For ZnIn2SnO6 (P-6m2), we vary the pressure until the lattice parameter a matches 3.500 Å to within 0.001 Å, calculated with PET-OMAD-S in UPET. Calculations are available only at 0, 1.5, 3 and 4.5 GPa.

At 0 GPa, the initial calculation yields 3.526 Å. 3 GPa is chosen next because the value is too high and pressure usually shortens the lattice parameters. This run gives 3.508 Å.

Drawing a straight line through the last two results points to about 4.3 GPa. The run at 4.5 GPa, closest to this, gives 3.500 Å. The result is close enough to the target of 3.500 Å, so no further runs are needed.